A screen of crystals that contain nickel for a target volume per atom

Our target is a volume per atom of 18.85 Å³, within 0.30 Å³, among 16 crystals that contain nickel. Candidates are calculated one at a time with PBE in VASP.

The mean atomic mass is already known for every candidate and is listed below.

| candidate | structure | mean atomic mass (u) |
|---|---|---|
| Ca2ZnNi7P3 | I-4m2 | 50 |
| Tb6Ni6As17 | I-43m | 89 |
| Ni2AgSn2 | I4_1/amd | 93 |
| Ho3Cr6NiC2 | Ama2 | 74 |
| Dy5Ni2Sb | I4/mcm | 131 |
| Fe4Ni8As5 | C2/m | 63 |
| CoNi2WSi8 | P4mm | 49 |
| Ti2NiPtSi2 | P-4m2 | 68 |
| MgNi2P | Pnma | 43 |
| Pr3Ni4Ge4 | Immm | 86 |
| Tb2Ni7Si3 | P6/mmm | 68 |
| NiAgO2 | P6_3/mmc | 50 |
| FeCo6Ni7 | P4/mmm | 59 |
| HoNi8Ge3 | C2/c | 71 |
| NiAu2Sn | F-43m | 143 |
| InCoNi | P6_3/mmc | 77 |

Earlier results for crystals that contain nickel show that those with a higher mean atomic mass mostly have a larger volume per atom, and we use this to guide the choice among them. The first candidate is Ca2ZnNi7P3, with a volume per atom of 13.95 Å³. The value lies below the target, so we move to Tb6Ni6As17, whose higher mean atomic mass of 89 u should help. It gives 19.58 Å³. From a linear estimate based on the last two results, the target corresponds to a mean atomic mass near 84 u. The closest remaining candidate is Pr3Ni4Ge4 (86 u), which yields 19.00 Å³. This is close enough to 18.85 Å³ to satisfy the tolerance, and we take this crystal as the result.